## Crystals of four elements: matching a target electronic permittivity

Target: an electronic permittivity of 3.574, within 0.100. The candidates are 12 crystals of four elements. Their electronic permittivity is calculated one by one with PBEsol in the unnamed plane-wave code.

For each candidate, the minimum direct gap is known from previous calculations. The table collects these values.

```json
[
  {"candidate": "Rb4NbGaF12 (P-3m1)", "minimum direct gap (eV)": 3.410},
  {"candidate": "TaNbGa2O8 (P2)", "minimum direct gap (eV)": 3.346},
  {"candidate": "YV2GaO8 (I-4)", "minimum direct gap (eV)": 1.883},
  {"candidate": "Sc2AlIn2N5 (R3m)", "minimum direct gap (eV)": 2.216},
  {"candidate": "Li3AlGa2O6 (P-31m)", "minimum direct gap (eV)": 4.724},
  {"candidate": "TiGeN2O (Cc)", "minimum direct gap (eV)": 2.716},
  {"candidate": "Cs4ZrGeCl12 (R-3m)", "minimum direct gap (eV)": 2.564},
  {"candidate": "ScAl2B2N5 (R3m)", "minimum direct gap (eV)": 2.792},
  {"candidate": "YScV2O8 (I-4)", "minimum direct gap (eV)": 2.543},
  {"candidate": "LuYV2O8 (I-4)", "minimum direct gap (eV)": 2.658},
  {"candidate": "Si3Ge2PbN8 (Pm)", "minimum direct gap (eV)": 1.357},
  {"candidate": "Ba2ZrTiO6 (Amm2)", "minimum direct gap (eV)": 3.070}
]
```

The candidates are crystals of four elements. For such crystals of four elements, earlier results link a larger minimum direct gap with a lower electronic permittivity in most cases. The choice relies on this link.

The search starts with TaNbGa2O8. The result is 5.301. Too high. The next pick is Li3AlGa2O6, whose minimum direct gap is larger, at 4.724 eV. The result is 3.528. That is the crystal looked for. No further candidates are needed.